Using GPAW 26.7.0 with PBE, we search for the pressure at which CaCo2CO (Fmmm) has a lattice parameter a of 7.4916 Å, to within 0.0400 Å. Runs can be done at 0, 2, 4 and 8 GPa, but not at any setting in between or beyond.

We start at 0 GPa and get 7.7026 Å.
So far the value is too high. Since pressure usually shortens the lattice parameters, the next setting to try is 2 GPa, which gives 7.4646 Å.
That meets the target of 7.4916 Å. The search is complete after two runs.
Between the runs, an interpolated estimate for exactly 7.4916 Å is about 1.77 GPa.